## Crystals that contain magnesium screened for a target elastic constant C33

Among 8 crystals that contain magnesium, the task is to find one with an elastic constant C33 of 274.99 GPa, within 8.00 GPa. The elastic constant C33 is calculated with PBEsol in VASP 6.6.1, one candidate at a time. For each candidate, the formation energy has been calculated before. These values are collected in the table below.

```
candidate            formation energy (eV/atom)
Mg3Te2Se (I-4m2)                        -0.9386
MgZr2As3Cl (P4/mmm)                     -0.9555
Sr2MgS3 (P-3m1)                         -1.8974
MgZn2Se2S (I-4m2)                       -0.8728
MgZn2S3 (P-3m1)                         -0.8476
MgZn2O3 (P-3m1)                         -1.8637
MgCd3TeSe3 (P3m1)                       -0.6267
Mg3Hg2S5 (I-4m2)                        -0.9120
```

Since earlier results for crystals that contain magnesium mostly pair a higher formation energy with a lower elastic constant C33, the formation energy of each candidate serves as a guide to its elastic constant C33.

The first candidate is MgCd3TeSe3, and its elastic constant C33 comes out at 76.20 GPa.

Since the value is too low, the next choice is MgZn2O3, with a lower formation energy of -1.8637 eV/atom. The result is 311.74 GPa.

Since the value is too high, the next choice is MgZr2As3Cl, with a higher formation energy of -0.9555 eV/atom. The result is 194.15 GPa.

After three runs, the search ends without a match. The results so far, together with the rule that guided the search, place the wanted crystal at a formation energy between -1.8637 eV/atom and -0.9555 eV/atom. None of the remaining candidates falls in that range. The closest result was that of MgZn2O3, at 311.74 GPa.